A screen of crystals that contain oxygen for a chosen density

The question was which of 14 crystals that contain oxygen had a density of 5.9 g/cm³, within 0.2 g/cm³. We calculated the density one candidate at a time, with PET-MAD-S 1.6 in UPET. The mean atomic mass did not need calculating. It was known for all candidates, as follows.

| candidate | structure | mean atomic mass (u) |
|---|---|---|
| K2TaNbO6 | Amm2 | 44.80 |
| MgZnO2 | P4/mmm | 30.42 |
| HfSnO4 | F-43m | 60.20 |
| RbReO4 | I4_1/a | 55.95 |
| MgO | CsCl type | 20.15 |
| HfSnO4 | Cmmm | 60.20 |
| RbHf2GaO6 | P4/mmm | 60.82 |
| WO3 | P-42_1m | 57.96 |
| WSiO4 | Pnc2 | 45.99 |
| MgO | zinc blende | 20.15 |
| GeO2 | P3_121 | 34.88 |
| VSbO5 | Amm2 | 36.10 |
| ReMoO6 | P42_12 | 47.27 |
| W2MoO9 | P-3m1 | 50.64 |

Among crystals that contain oxygen, a higher mean atomic mass had mostly gone with a higher density in earlier results. We used this to choose. We started with GeO2. It gave 4.2 g/cm³. This was too low. We picked W2MoO9, with a higher mean atomic mass of 50.64 u. The result was 6.2 g/cm³. A linear estimate placed the target at a mean atomic mass of about 48.28 u. Among the remaining crystals, ReMoO6 was closest at 47.27 u. It came out at 5.9 g/cm³. The crystal matched the target. We stopped here.